At which biaxial strain in the (0001) plane does the strain normal to the plane of Zr2Ti2VN5 (R-3m) reach 1.40 %, within 0.10 %? This is answered with PBEsol calculations in VASP. The available settings are -1.6, -0.8, +0.8 and +1.6 %. Runs at other values are not possible.

A first calculation at -0.8 % gives 0.68 %.

So far the result is too low. From physics we know that a crystal that is stretched in a plane usually gets thinner across it. Following that, the next run is at -1.6 %, which gives 1.36 %.

This is within the tolerance, so the search stops here.